The question addressed here is what strain along [110] under uniaxial stress gives Cr2Al (I4/mmm) a Fermi velocity of 3.111 ×10⁵ m/s, to within 0.005 ×10⁵ m/s. Each step is a calculation with SCAN, carried out in GPAW 26.7.0. The calculations use structures previously relaxed with a different method, PBE. The available settings are limited to -1, 0, +1 and +2 %.

The search begins at +1 %, which yields 3.045 ×10⁵ m/s. This is too low, and a single run does not show which direction to take, so a second run is made at −1 %. It gives 3.111 ×10⁵ m/s. This is within the tolerance of the target, so the search ends here.